The question was which strain along [1-100] under uniaxial stress gave SiC (P6_3mc) a uniaxial stress of 8.1 GPa, within 0.8 GPa. It was answered with calculations using LDA in CP2K. Only the settings -1.6, -0.8, +0.8 and +1.6 % were available for the runs.

At -0.8 %, the first run gave -4.0 GPa. The run left the value too low. As more stretching needs more tensile stress, the setting was moved to +0.8 %, and the result was 3.9 GPa. The last two runs, joined by a straight line, pointed to about +1.65 %. At +1.6 %, the closest available setting, the result was 7.8 GPa. With the result within the tolerance around the target of 8.1 GPa, the search was complete after three runs.